The question is which of 8 crystals of four elements has a volume per atom of 28.1 Å³, within 0.7 Å³. The volume per atom is calculated for one candidate at a time with PBE in VASP 6.6.1. The table below gives the known mean atomic mass of every candidate.

| candidate | structure | mean atomic mass (u) |
|---|---|---|
| Cd3TeSeS | P3m1 | 96.0 |
| GaInSbP | Pm | 84.3 |
| SmDyCrSi2 | C2/m | 84.2 |
| ScAl2InN4 | P3m1 | 33.7 |
| Li2Mg3As2Se | P4/mmm | 39.5 |
| Rb2NaBiCl6 | P4/mmm | 61.6 |
| AlGa3In2N6 | Cm | 45.8 |
| Ti4Pd3PtSi8 | Pm | 58.2 |

Earlier results show a trend for crystals of four elements: those with a higher mean atomic mass mostly have a larger volume per atom. Candidates are chosen with this in mind. The first candidate is Cd3TeSeS, with a calculated volume per atom of 30.6 Å³. The result lies above the target. Moving to a lower mean atomic mass, the next candidate is GaInSbP (84.3 u), which gives 28.2 Å³. This lies within the tolerance, and the crystal is accordingly the one being looked for.